The task is to find the biaxial strain in its plane that brings the minimum direct gap of ZnSn3O4 (single layer) to 2.566 eV within 0.010 eV. To this end, calculations were performed with PBEsol in VASP 6.6.1. Only the settings 0, +1.5, +3 and +4.5 % are open to calculation in the present work.

The initial run was made at 0 % and produced 2.711 eV. The first run used the setting at one end of the range, and its value came out too high. That leaves only the settings on one side, so +3 % is tried next. It gives 2.600 eV.

A straight line through the last two runs reaches the target at about +3.9 %. The nearest available setting is +4.5 %, which gave 2.530 eV. Between the neighbouring settings +3 % and +4.5 % the result passes the target of 2.566 eV, yet neither setting lies within the tolerance. The nearest result is that of +3 %, namely 2.600 eV. Interpolating linearly, the target would be reached at roughly +3.7 %.

For reference, all runs reported so far are summarised in the table below, in order of execution.

| strain (%) | minimum direct gap (eV) |
|---|---|
| 0 | 2.711 |
| 3 | 2.600 |
| 4.5 | 2.530 |